For Ta4NbC5 (I4/mmm), the pressure is sought at which the lattice parameter a equals 3.1150 Å to within 0.0010 Å. The runs were made in UPET 0.3.1 with PET-OMAD-S. The runs are limited to 0, 2, 4 and 8 GPa, and no other settings can be calculated.

A first run was made at 4 GPa, giving 3.1271 Å.

The result so far is too high. Given that pressure usually shortens the lattice parameters, the appropriate next setting is 8 GPa, and the value obtained with it is 3.1143 Å.

The result lies within the tolerance of the target, and no further runs are made. In total, two runs were required.

From interpolation between the runs, exactly 3.1150 Å is estimated to occur at about 7.78 GPa.